Finding the pressure that gives BaSe (rock salt) the wanted band gap

Here the target is a band gap of 2.318 eV for BaSe (rock salt), within 0.005 eV, and the quantity we vary is the pressure. Calculations are done with PW91 in SIESTA 5.4.2. Keep in mind that calculations are available only at 0, 0.5, 1 and 2 GPa, so the answer has to be one of these settings.

At 0 GPa, the first calculation yields 2.372 eV. Result of the first run, at an extreme setting: too high. Settings on one side are therefore excluded, and 0.5 GPa is run next. It gives 2.343 eV. From the last two runs, a linear estimate gives roughly 0.93 GPa. The closest available choice is 1 GPa, where we find 2.315 eV. This meets the target of 2.318 eV within the tolerance, so no further runs are needed.